Objective: one of 13 crystals of space group C2/m with a minimum direct gap of 4.161 eV, to within 0.100 eV. Method: HSE06@PBE in GPAW 26.7.0, one candidate per run. Crystal structures were relaxed beforehand with PBEsol.

Prior values of mean atomic mass for every candidate are given in the table below.

```json
[
  {"candidate": "LaTa3O9", "mean atomic mass (u)": 63.52},
  {"candidate": "Si3SnO8", "mean atomic mass (u)": 27.58},
  {"candidate": "Ge2OF5", "mean atomic mass (u)": 32.03},
  {"candidate": "AlGaAg2O4", "mean atomic mass (u)": 47.06},
  {"candidate": "Zn3Bi2S2Cl8", "mean atomic mass (u)": 64.12},
  {"candidate": "Cs2LiGaH4F2", "mean atomic mass (u)": 38.45},
  {"candidate": "Ba3Nb4Pb3S16", "mean atomic mass (u)": 73.78},
  {"candidate": "Hg6Si2O7", "mean atomic mass (u)": 91.45},
  {"candidate": "Sn2OF5", "mean atomic mass (u)": 43.55},
  {"candidate": "Cs2PbSe3", "mean atomic mass (u)": 118.32},
  {"candidate": "Na2AlGaO4", "mean atomic mass (u)": 25.84},
  {"candidate": "SiGe3Sn2N8", "mean atomic mass (u)": 42.53},
  {"candidate": "WPb2O5", "mean atomic mass (u)": 84.78}
]
```

For crystals of space group C2/m, a smaller minimum direct gap is mostly found together with a higher mean atomic mass, according to earlier results. Candidates are chosen accordingly. For Hg6Si2O7, the first candidate, the calculated minimum direct gap is 2.553 eV. The result is too low. Next is a crystal with a lower mean atomic mass: LaTa3O9, with 63.52 u. It gives 4.353 eV. The last two points, taken as linear, give a mean atomic mass of about 66.50 u for the target. The nearest remaining candidate, Zn3Bi2S2Cl8 with 64.12 u, gives 3.815 eV. We find no crystal that meets the criterion. The expected mean atomic mass lies between 63.52 u and 64.12 u, as inferred from the computed values and the rule used to select candidates. None of the candidates not yet computed has a mean atomic mass in that range. The closest computed value, 4.353 eV, belongs to LaTa3O9.